The task is to find the thickness of a film with (110) faces giving SrF2 (fluorite) an ionisation energy of 6.804 eV, to within 0.005 eV. Runs are done with r2SCAN in VASP 6.6.1. At present, runs can be done only at 4.1, 8.2, 12.2 and 16.3 Å.

We start at 12.2 Å and obtain 6.819 eV.

Too high. One point gives no direction, so the second run is at 8.2 Å, giving 6.892 eV.

Wrong direction. We switch to the other side, 16.3 Å, and get 6.806 eV.

This is within tolerance of the target, so the search ends.